The lattice parameter a of CdO (rock salt) as a function of share of O replaced by S: locating a target value

We look for the share of O replaced by S that brings the lattice parameter a of CdO (rock salt) to 5.3611 Å, allowing a tolerance of 0.0400 Å. The calculations use LDA in SIESTA 5.4.2. Calculations are available only at 0, 25, 50, 75 and 100 %, so the answer has to be one of these settings.

Starting at 75 %, we find 5.1937 Å.

Too low so far. Since one run alone does not show which way to go, a second one follows at 25 %, yielding 4.8197 Å.

A straight line through the last two runs reaches the target at about 97 %. The nearest available setting is 100 %, which gives 5.3429 Å.

This lies within the tolerance, so 5.3611 Å counts as reached after three runs in total.